Among 12 films with (111) faces, one with a work function of 5.3 eV within 0.1 eV is sought. Candidates are calculated one after another using r2SCAN in the unnamed plane-wave code. Earlier calculations give the mean nearest-neighbour distance of each candidate, as listed in the following table.

\begin{tabular}{lrrr}
\hline
candidate & crystal structure & film & mean nearest-neighbour distance (Å) \\
\hline
NbCd3(111) & Cu3Au type & 9.8 Å & 2.8856 \\
Al2Au(111) & antifluorite & 10.4 Å & 2.5659 \\
La3In(111) & Cu3Au type & 11.7 Å & 3.3939 \\
In3Sn(111) & – & 9 Å, Sn at the surface & 3.0541 \\
In(111) & – & 9 Å, In at the surface & 3.1892 \\
InPt3(111) & Cu3Au type & 6.9 Å & 2.7896 \\
Ti3Ag(111) & Cu3Au type & 4.7 Å & 2.7502 \\
CeAl3(111) & Cu3Au type & 5.0 Å & 2.8596 \\
Th3Na(111) & Cu3Au type & 11.4 Å & 3.4139 \\
CoSi2(111) & fluorite & 6.2 Å & 2.2744 \\
Fe2Co3Pt15(111) & – & 11 Å, Fe at the surface & 2.6858 \\
Cu(111) & fcc & 10.3 Å & 2.5146 \\
\hline
\end{tabular}

For films with (111) faces, previous results show a smaller work function in most cases where the mean nearest-neighbour distance is larger. This relation directs the search. The initial calculation, for In3Sn(111), yields 4.3 eV. The value lies below the target. The search therefore moves to Al2Au(111), with a smaller mean nearest-neighbour distance of 2.5659 Å, and obtains 4.2 eV. The calculation for Al2Au(111) contradicts the rule of thumb, moving the result away from the target. Other factors besides the mean nearest-neighbour distance play a role, and the search continues. Since the result is too low, CoSi2(111) is chosen next for its smaller mean nearest-neighbour distance (2.2744 Å). Its calculation yields 5.3 eV. With its result inside the tolerance, this crystal is the one sought, and no further candidates are examined.